This search looks for the share of Ga replaced by Al that brings the lattice parameter c of GaN (wurtzite) to 5.1099 Å within 0.0100 Å. All runs use PBE in VASP. The available settings were limited to 0, 12.5, 62.5, 75 and 100 %.

With the setting at 75 %, the first result is 5.0840 Å.

This is too low, and one run does not show which way to go, so a second run is made at 62.5 %. It gives 5.1126 Å.

That result lies close enough to 5.1099 Å, so no further run is needed.

Between the runs, an interpolation places the setting for exactly 5.1099 Å near 63.7 %.